The aim is to find the pressure that brings the mean nearest-neighbour distance of MgS (rock salt) to 2.52 Å within 0.01 Å, using PBE calculations performed in Quantum ESPRESSO. The available runs are restricted to the settings 0, 2.5, 5 and 10 GPa.

The first run, at 2.5 GPa, gives 2.59 Å.

It is known that pressure usually brings the atoms closer together. With the present value too high, the appropriate next setting is 10 GPa, and it gives 2.52 Å. With this result the target of 2.52 Å is met within the tolerance, and the search ends.